**Biaxial strain in the (0001) plane required for a target maximum zone-centre phonon frequency without LO shift in ZnCdO2 (P3m1)**

Calculations with PBE, carried out in GPAW 26.7.0, were used to determine the biaxial strain in the (0001) plane at which the maximum zone-centre phonon frequency without LO shift of ZnCdO2 (P3m1) equals 495.15 cm⁻¹ within 2.00 cm⁻¹. Results exist for the settings -1, 0, +1 and +2 % only. Intermediate settings were not computed.

The run at 0 %, the first of the series, gives 508.80 cm⁻¹. The result lies above the target. To establish the direction, a second calculation is performed at −1 %, which yields 517.47 cm⁻¹.

From the last two points, a linear estimate puts the target at roughly +1.6 %. The nearest setting is +2 %, where the result is 491.67 cm⁻¹. As 0 % and +2 % give values on either side of the target, the next run is at +1 %, with a result of 500.08 cm⁻¹. The closest result, 491.67 cm⁻¹, was obtained with +2 %, but it is not within the tolerance. Neither is the result of the neighbouring setting. The two settings, +1 % and +2 %, give values on either side of 495.15 cm⁻¹, and a linear estimate places the target at approximately +1.6 %.

A complete list of the runs described above follows, arranged in the order of execution.

```
strain (%)	max. phonon at Γ, no LO shift (cm⁻¹)
0	508.80
-1	517.47
2	491.67
1	500.08
```